## Which of the crystals that contain oxygen has the wanted mean nearest-neighbour distance

Which of these 13 crystals that contain oxygen has a mean nearest-neighbour distance of 1.76 Å, within 0.02 Å? We find out by calculating one candidate after another with PBEsol in VASP 6.6.1.

The mean atomic mass of every candidate is already known:

| candidate | mean atomic mass (u) |
|---|---|
| HfSnO4 (I4_1/a) | 60.2 |
| LiLa4GaO8 (C2/m) | 54.3 |
| Zn4CdO5 (R3m) | 45.4 |
| Y2NiSnO6 (P4/mmm) | 45.1 |
| YVO3 (P6_3/mmc) | 37.6 |
| GeSnO4 (R-3m) | 42.6 |
| BaHf2PbO6 (P4/mmm) | 79.8 |
| CaVAsO6 (Cm) | 29.1 |
| SrSiGePbO6 (Pmmm) | 49.2 |
| Rb2KTa3B2O12 (Amm2) | 48.3 |
| TaVCdO6 (Cm) | 48.9 |
| Ba2NbBiO6 (I4/m) | 67.3 |
| Zn2Cd2GeSnO8 (Pmm2) | 48.2 |

Earlier results on crystals that contain oxygen link the two properties. Where the mean atomic mass is higher, the mean nearest-neighbour distance is mostly larger as well, and this guides which candidate to try.

The first run, for LiLa4GaO8, gives 2.13 Å. Too high. So next a crystal with a lower mean atomic mass: CaVAsO6, whose mean atomic mass is 29.1 u. It gives 1.77 Å. That matches the target of 1.76 Å, so this crystal is the one, found after two runs.